This section describes a search: at which share of In replaced by Al does the volume per atom of SrIn2S4 (Cccm) come to 24.1 Å³, within 0.1 Å³? The calculations were done with PBE, using VASP 6.6.1. We can run the calculation at 0, 25, 50, 75 and 100 %, and at no other setting.

At 50 %, the first calculation gives 25.4 Å³.

Since the result is too high and the direction is not yet known, a second run follows at 0 %, giving 26.9 Å³.

Following a straight line through the last two runs leads to roughly 93 %. The closest available setting, 100 %, yields 24.1 Å³.

The result lies within the tolerance, which completes the search after three runs.